Target: a band gap of 2.14 eV for GeSn3O4 (P2_1), within 0.01 eV. The setting to vary is the biaxial strain in the (010) plane. All runs use HSE06@PBE in GPAW 26.7.0. The crystal structures were relaxed beforehand with rev-vdW-DF2. Only -3, -2, -1 and 0 % can be used. Other settings are not available for runs.

The search starts at 0 %. The result is 2.22 eV.
Run one sat at the edge of the available settings. It came out too high. The remaining candidates all lie on one side. Next is -2 %. Its value is 2.15 eV.
The target is met. The search ends here, after two runs.